The search here runs through 9 crystals that contain silicon, looking for a band gap of 1.870 eV within 0.070 eV. Each candidate is calculated in turn with PBE, using the unnamed code. For every candidate, the volume per atom is known from previous calculations:

```
candidate,volume per atom (Å³)
SiGe2Sn3C6 (Cm),14.006
NiPdSi (P-62m),12.774
Si20SnC3 (P3m1),18.279
Si2Ge3SnN8 (R-3m),10.171
La2FeCoSi2 (P-4m2),20.031
SiSn (R3m),27.932
MgSiO3 (P2_1/c),10.800
Co2NiRuSi8 (P2/m),13.506
SnSiO4 (Cmmm),10.201
```

Among crystals that contain silicon, a larger volume per atom has mostly gone together with a smaller band gap in earlier results, and that pattern guides the search.

To begin, Co2NiRuSi8 is calculated. Its band gap is 0.000 eV. Since the value is below the target, SnSiO4 follows, its volume per atom of 10.201 Å³ being smaller. It returns 1.831 eV. This is the crystal the search was looking for, found after two runs.